A target mean nearest-neighbour distance of 1.646 Å for SiGeO4 (P-3m1), within 0.001 Å, is approached by varying the pressure, with each run computed using PBE in CP2K. Only the settings 0, 2, 4 and 6 GPa were accessible to the calculations.

At 0 GPa, a value of 1.662 Å is obtained. Because pressure usually brings the atoms closer together and the current value was too high, 4 GPa was chosen for the next run, giving 1.646 Å. With this value, the target of 1.646 Å is reached within the tolerance after two runs, and the search was stopped.